# Selection among crystals of space group Pmm2 of a crystal with a prescribed minimum direct gap

The aim is to identify, among 13 crystals of space group Pmm2, one with a minimum direct gap of 3.716 eV within 0.100 eV. The candidates are calculated one after the other with r2SCAN in VASP.

The table below lists the volume per atom of the candidates, as obtained in earlier calculations.

| candidate | volume per atom (Å³) |
|---|---|
| BaHf2SnO6 | 14.30 |
| Al3InAsP3 | 22.27 |
| Mg2Cd2Te2SeS | 29.84 |
| In4As3P | 27.76 |
| ZrHfPb2O6 | 14.39 |
| BaPbPI | 47.93 |
| GaIn3As2P2 | 25.58 |
| Mg3HgSe2S2 | 25.15 |
| GaInAsP | 24.17 |
| Ca2TiSnO6 | 12.52 |
| MgCdHg2S4 | 25.01 |
| Mg2Zn2Te3S | 28.31 |
| GaBAsP | 16.76 |

The selection makes use of the observation, from earlier results for crystals of space group Pmm2, that a larger volume per atom is mostly accompanied by a smaller minimum direct gap.

The first candidate is GaInAsP, for which a minimum direct gap of 0.716 eV is obtained.

Since the value falls short of the target, a candidate with a smaller volume per atom is chosen, namely BaHf2SnO6 (14.30 Å³). The calculation yields 3.648 eV.

This crystal is therefore the one that was sought, and the search ends.